### The strain along [110] under uniaxial stress at which ZrO2 (P4_2/nmc) reaches a desired band gap

To find where the band gap of ZrO2 (P4_2/nmc) comes to 6.791 eV, within 0.005 eV, we vary the strain along [110] under uniaxial stress and calculate each setting with PBE0@PBE in GPAW. A prior relaxation with PBE fixes the crystal structures used here. Only the settings -0.5, 0, +0.5 and +1 % are available for calculation.

The first run, at +1 %, gives 6.701 eV. The search starts at an extreme setting, and the value there is too low. That leaves only one direction to go. Setting +0.5 % comes next and yields 6.749 eV.

A linear estimate from the last two results points to about +0.06 %. We run the closest setting, 0 %, and get 6.791 eV. This result lies close enough to the target of 6.791 eV, and the search ends after three runs.